## Crystals of space group P3m1: selection by density

The question addressed was which of 11 crystals of space group P3m1 would have a density of 2.40 g/cm³ with a tolerance of 0.30 g/cm³. Calculations with PBEsol in VASP were performed on one candidate at a time.

The mean atomic mass of each candidate was already known and is listed in the following table.

| candidate | mean atomic mass (u) |
|---|---|
| MnCoTeSe | 80 |
| ZrNb3Al2C2 | 56 |
| ZnHg3Se4 | 123 |
| AlIn3As3N | 76 |
| ScTaInC | 88 |
| TiNbWC3 | 60 |
| K5NaP2 | 35 |
| Ta2Nb2C3N | 75 |
| Si2GeC3 | 27 |
| ZrMoCN | 53 |
| Al5BP6 | 28 |

Among crystals of space group P3m1, a higher mean atomic mass had been found mostly to go with a higher density in earlier results. The search made use of this trend.

The first calculation, for MnCoTeSe, yielded 7.87 g/cm³. The value lay above the target, so the search moved to a lower mean atomic mass. For Al5BP6, with 28 u, the calculation gave 2.41 g/cm³. The value agreed with the target of 2.40 g/cm³, so this crystal was taken as the one sought.